At which biaxial strain in the (001) plane does the mean nearest-neighbour distance of In2AsP (P-4m2) come to 2.5912 Å? The answer is found by calculations with PBEsol in GPAW 26.7.0. A deviation of up to 0.0010 Å is accepted. Runs are possible only at the following settings: -1.2, 0, +1.2 and +2.4 %.

Run one uses 0 %. It yields 2.5719 Å.

The current value is too low. It is known that stretching a crystal usually moves its atoms apart. The search therefore moves to +2.4 %, which gives 2.5912 Å. This value lies within the tolerance. The search is complete after two runs.